Finding the strain along a shortest lattice vector under uniaxial stress that gives ZrHf2Se2S4 (single layer) a chosen band gap

The goal is the strain along a shortest lattice vector under uniaxial stress at which ZrHf2Se2S4 (single layer) has a band gap of 0.786 eV, to within 0.009 eV. Each run uses PBEsol in Quantum ESPRESSO 7.5. The available settings are 0, +0.8, +1.6 and +3.2 %. No others can be computed.

We start at +0.8 % and get 0.857 eV.

The value is too high. One run cannot tell the direction. We try 0 % next and get 0.789 eV. The target is 0.786 eV, and this result lies within the tolerance. We stop here.